# Reaching a set bulk modulus in Zr2SN2 (P-3m1) by varying the biaxial strain in the (0001) plane

The question is which biaxial strain in the (0001) plane gives Zr2SN2 (P-3m1) a bulk modulus of 158.6 GPa, to within 2.0 GPa. I answered it with PBEsol calculations in Quantum ESPRESSO. Runs are only available at -1, 0, +1 and +2 %.

At 0 % the result is 170.2 GPa. Too high. With one point the direction is unclear, so a second run at +2 % gives 150.1 GPa. A straight line through the last two runs reaches the target at about +1.2 %. The nearest available setting is +1 %, which gives 160.0 GPa. That meets the target of 158.6 GPa within the tolerance, so no further runs are needed.